# AlAs (wurtzite) and its volume per atom: a scan of biaxial strain in the (10-10) plane

Runs with PBEsol in GPAW are used to determine the biaxial strain in the (10-10) plane at which AlAs (wurtzite) has a volume per atom of 22.1 Å³, within 0.1 Å³. The settings open to calculation are limited to -3, -2, -1 and 0 %.

A first run at 0 % yields 23.0 Å³.

At this stage the result is too high. It is known that stretching a crystal usually gives it more volume, so the search moved to -1 %, which gave 22.7 Å³.

The last two runs, joined by a straight line, reach the target at approximately -3.0 %. The next run is therefore at -3 %, which gives 22.1 Å³.

The result is within the tolerance, and no further runs are needed.

For reference, the runs are summarised here in the sequence in which they were made.

```
strain (%)  volume per atom (Å³)
0                           23.0
-1                          22.7
-3                          22.1
```